The task: find among 11 crystals that contain gallium one whose band gap is 2.189 eV, within 0.100 eV. I worked through the candidates one at a time with TASK in VASP 6.6.1. Before these calculations, I had relaxed the crystal structures with r2SCAN. I started from the known mean atomic mass of each candidate:

\begin{tabular}{lrr}
\hline
candidate & structure & mean atomic mass (u) \\
\hline
NbGaO4 & P2/c & 38 \\
TiGa5Cu2 & I4/mmm & 65 \\
Mn2Ga & I4/mmm & 60 \\
V2GaC & P6\_3/mmc & 46 \\
GaIn2Bi3 & I-4m2 & 154 \\
Al3GaSb3P & R3m & 68 \\
AlGa2Sb3 & P3m1 & 89 \\
Ga4AsP3 & R3m & 56 \\
Al5GaAs6 & P3m1 & 55 \\
Ga5SbAs3P & R3m & 73 \\
GaN & P4\_2/mnm & 42 \\
\hline
\end{tabular}

Earlier results for crystals that contain gallium show that those with a higher mean atomic mass mostly have a smaller band gap, and I used this to guide my choice.

1. The search opens with Ga5SbAs3P, whose band gap turns out to be 0.565 eV.
2. Falling short of the target, I turned to a crystal with a lower mean atomic mass, NbGaO4 at 38 u. It gives 4.124 eV.
3. A straight line through the last two results puts the target at a mean atomic mass of about 57 u. Of the remaining candidates, Ga4AsP3 comes nearest (56 u), and it gives 2.166 eV.

This crystal fits the target of 2.189 eV, and I stopped there after three runs.